The task is to find the biaxial strain in the (001) plane that puts the density of HfTiO4 (C2/m) at 6.456 g/cm³, with a tolerance of 0.010 g/cm³. We calculate with PET-OMAD-S, using UPET. The available settings are -1.6, -0.8, 0, +0.8 and +1.6 %. There are no runs at any other setting.

The first run is at 0 % and gives 6.408 g/cm³.
We know that stretching a crystal usually lowers its density. With the current value too low, that points to −1.6 %, and the run there gives 6.505 g/cm³.
On a straight line through the last two results, the target sits at about −0.79 %. At −0.8 %, the nearest setting, we get 6.461 g/cm³.
That is within the tolerance, so the search stops here.